To find a crystal among 11 crystals of space group Cmc2_1 whose effective electron mass equals 0.64 mₑ within 0.03 mₑ, we calculated the effective electron mass candidate by candidate using r2SCAN in GPAW. The following table gives, for each candidate, the minimum direct gap known from earlier calculations.

```
candidate  minimum direct gap (eV)
Ba2YInSe5                     1.62
Ti2N2O                        2.50
Cs2Se3                        1.12
Cs2Te3                        0.90
Ge2N2O                        3.54
Mg2PbSe2S                     2.76
Cs2S3                         1.71
Cd3Se2S                       1.24
Li2S3                         2.30
Zn2CdSe3                      1.56
Ag2GeS3                       1.09
```

Earlier results for crystals of space group Cmc2_1 show that those with a larger minimum direct gap mostly also have a larger effective electron mass, and this trend guided the choice among the candidates.

The search started with Cd3Se2S, whose effective electron mass comes out as 0.11 mₑ. The value falls short of the target, and we therefore selected Mg2PbSe2S, whose minimum direct gap of 2.76 eV is larger. Its calculation gives 0.95 mₑ. Going by a linear estimate through the last two results, the target lies at a minimum direct gap near 2.20 eV. Among the remaining crystals, Li2S3 is closest with 2.30 eV, and it gives 0.63 mₑ. Its value matches the target of 0.64 mₑ within the tolerance, so this is the crystal that was sought.